The aim is to set the biaxial strain in the (0001) plane so that MgZnO2 (P3m1) reaches an electronic permittivity of 3.537, to within 0.005. Calculations with r2SCAN in the unnamed code are used for this. The calculations used structures already relaxed with a different method, PBE. Runs are only possible at -1.5, 0, +1.5 and +3 %.

A first calculation at -1.5 % gives 3.449.
Starting at an extreme setting gave a value that was too low. Only one direction is now open. The next run uses +1.5 % and returns 3.500.
Fit a straight line to the last two points. It meets the target at about +3.7 %. So the next run is at +3 %, the nearest setting, and gives 3.539.
The result falls within the tolerance. No further runs are needed.